We searched 10 crystals that contain tin for a mean nearest-neighbour distance of 2.020 Å (within 0.040 Å). The mean nearest-neighbour distance of each candidate was computed in turn with PET-OMat-S in UPET.

Below, the candidates are listed together with their known mean atomic mass.

| candidate | mean atomic mass (u) |
|---|---|
| Ti5NiGeSn (Amm2) | 61 |
| AgAuSn2 (P3m1) | 136 |
| Ta2Ge2SnC (I-4m2) | 106 |
| SnC3 (P-4m2) | 39 |
| Co2NiCuSn2 (Immm) | 80 |
| GeSn3O8 (Pmmm) | 46 |
| Sn3PbTeSe2S (Pmmm) | 110 |
| Ge2Sn4Te3Se3 (P2/m) | 103 |
| CaSnF6 (R-3) | 34 |
| Si4GeSn2C5 (Pm) | 40 |

We are guided by earlier results for crystals that contain tin, in which a higher mean atomic mass mostly came with a larger mean nearest-neighbour distance.

Calculating Si4GeSn2C5 first, we find a mean nearest-neighbour distance of 1.972 Å. The value lies below the target, so we move to GeSn3O8, whose higher mean atomic mass of 46 u should help. It gives 2.024 Å. This is close enough to 2.020 Å to satisfy the tolerance, and we take this crystal as the result.